### Density of MgZrOs2C4 (P4mm) as a function of biaxial strain in the (110) plane

The aim is to set the biaxial strain in the (110) plane so that MgZrOs2C4 (P4mm) reaches a density of 9.055 g/cm³, to within 0.020 g/cm³. Calculations with PBE in VASP are used for this. We can only run the calculations at -2, -1, 0, +1 and +2 %.

We start at 0 %. The result is 9.198 g/cm³. The current value is too high. It is known that stretching a crystal usually lowers its density. This points towards +1 %, which gives 9.108 g/cm³. A straight line through the last two runs reaches the target at about +1.6 %. The nearest setting available is +2 %. It gives 9.020 g/cm³. Settings +1 % and +2 % sit next to each other. Their results lie either side of 9.055 g/cm³. Neither falls within the tolerance. The best available is +2 %, at 9.020 g/cm³. Drawing a line between the two results gives about +1.6 %.